Which of 10 crystals of space group Amm2 has a formation energy of −0.5744 eV/atom within 0.1000 eV/atom? To answer this, the formation energy was calculated candidate by candidate using MACE-MPA-0 in MACE. Values of the mean nearest-neighbour distance from earlier calculations are collected below for all candidates.

```
candidate    mean nearest-neighbour distance (Å)
BaHf2PbO6                                 2.1844
KLaTi2O6                                  2.0753
Fe3Pt2Re3                                 2.6385
La2Cd3Pt3                                 2.9239
Ti2CoNiSi2                                2.4102
Al7Co4CuRh2                               2.4836
NbInPb2O6                                 2.0613
Hf2Ga3Au3                                 2.8068
Ta2NbAsO10                                1.8376
Ca8Bi3SbO2                                2.7358
```

Within crystals of space group Amm2, earlier results link a larger mean nearest-neighbour distance to a higher formation energy in most cases. The candidates were chosen on this basis. The first candidate is BaHf2PbO6, with a formation energy of −3.1268 eV/atom. This is below the target, so a crystal with a larger mean nearest-neighbour distance was chosen next: La2Cd3Pt3, whose mean nearest-neighbour distance is 2.9239 Å. It gives −0.6276 eV/atom. With this result within the tolerance, the search is complete. It required two runs.